## Selection among sheets that contain tellurium by ionisation energy

Among 12 sheets that contain tellurium, one with an ionisation energy of 5.501 eV to within 0.040 eV is sought. Candidates are calculated one after another, using r2SCAN+D3(BJ) in GPAW.

Values of band gap for the candidates, as obtained in earlier calculations, are collected below.

| candidate | form | band gap (eV) |
|---|---|---|
| WTeSe | 4 layers | 0.85 |
| CrGeTe3 | 2 layers | 0.68 |
| Bi2TeSe2 | turned 180°, Se over Se | 1.29 |
| MoTe4Br | single layer | 1.29 |
| Sb6Te7Se2 | 2 layers | 0.62 |
| Ga5InTe6 | 2 layers | 1.28 |
| GaTeCl | 2 layers | 2.65 |
| AlTe | 2 layers | 2.02 |
| Hf2TeSe2S | 2 layers | 0.35 |
| Sb2Te2Se | 2 layers | 0.60 |
| Sb2TeSe2 | turned 180°, Se over Se | 0.91 |
| InTe | single layer | 1.99 |

The selection relies on a trend seen in earlier results for sheets that contain tellurium: a larger band gap mostly accompanies a higher ionisation energy. The search begins with Hf2TeSe2S, which gives 5.218 eV. With the value too low, the next choice is CrGeTe3, whose band gap of 0.68 eV is larger. The calculation gives 5.197 eV. The value for CrGeTe3 runs counter to the rule of thumb and moves away from the target. Factors other than the band gap evidently contribute, and further candidates are examined. As the result lies below the target, Sb2TeSe2 is chosen next for its larger band gap of 0.91 eV. It yields 5.481 eV. The result agrees with the target of 5.501 eV within the tolerance, and this crystal is therefore the one that was sought.